**Crystal selection by ionisation energy among films with (100) faces**

Objective: identify which of 12 films with (100) faces has an ionisation energy of 7.06 eV, within 0.20 eV. The ionisation energy is calculated for one candidate at a time with PBE in SIESTA 5.4.2.

Table: band gap of each candidate, taken from earlier calculations.

\begin{tabular}{lrrr}
\hline
candidate & crystal structure & film & band gap (eV) \\
\hline
Sr2HfSnO6(100) & I4/m & 5.8 Å & 2.915 \\
ScGaO3(100) & C2/m & 12.7 Å & 3.401 \\
MgZn2O3(100) & C2 & 4.8 Å & 2.008 \\
HfO2(100) & Pca2\_1 & 5.3 Å & 4.041 \\
ZrO2(100) & P4\_2/nmc & 16.3 Å & 3.336 \\
Sr4Sb2O(100) & I4/mmm & 10.0 Å & 0.741 \\
LiBeAs(100) & P4/nmm & 5.6 Å & 0.483 \\
KLaPdO3(100) & C2/m & 13.0 Å & 0.327 \\
HfTiO4(100) & Pmn2\_1 & 7.8 Å & 3.823 \\
GeO2(100) & P4\_12\_12 & 7.5 Å & 2.136 \\
LuYV2O8(100) & I-4m2 & 3.6 Å & 3.185 \\
Ca2As(100) & I4/mmm & 4.6 Å & 0.454 \\
\hline
\end{tabular}

The choice is guided by earlier results for films with (100) faces: in these, the ionisation energy is mostly higher where the band gap is larger.

Run 1, Sr2HfSnO6(100): 5.02 eV. The value is too low. HfO2(100), with its larger band gap of 4.041 eV, is calculated next and yields 7.08 eV. The search is complete: the crystal sought has been identified after two runs.